Among 13 crystals that contain magnesium, a crystal with an elastic constant C12 of 22.9 GPa (tolerance 4.0 GPa) is sought. Candidates are calculated one after the other with PBE using VASP 6.6.1. Earlier calculations have given the formation energy for every candidate. These values are collected below.

| candidate | structure | formation energy (eV/atom) |
|---|---|---|
| Mg2CdAsCl3 | P4/mmm | -1.12 |
| MgGeO3 | R32 | -2.08 |
| Mg2ZnCdO4 | P3m1 | -1.91 |
| Mg3TeSeS | P3m1 | -1.14 |
| Mg2CdPI2Cl | P4/mmm | -0.71 |
| Mg2TiGeO6 | R3 | -2.53 |
| MgZnSiSnO6 | R3 | -2.08 |
| MgTlH3 | cubic perovskite | 0.07 |
| Mg2GeO4 | P-3m1 | -2.30 |
| MgCd3Te2S2 | P3m1 | -0.68 |
| MgAlInO4 | R3m | -2.41 |
| MgSnSe2 | P4/mmm | -0.75 |
| Ba2MgTeO6 | Fm-3m | -2.30 |

In earlier results for crystals that contain magnesium, the formation energy and the elastic constant C12 mostly change in opposite directions: a higher formation energy is accompanied by a lower elastic constant C12. The choice of candidates follows this trend.

1. The first crystal calculated is Ba2MgTeO6, with an elastic constant C12 of 79.8 GPa.
2. As the value lies above the target, Mg2CdAsCl3 is selected, having a higher formation energy of -1.12 eV/atom. It gives 22.8 GPa.

This crystal is accordingly taken as the one that was looked for, and no further crystals are examined.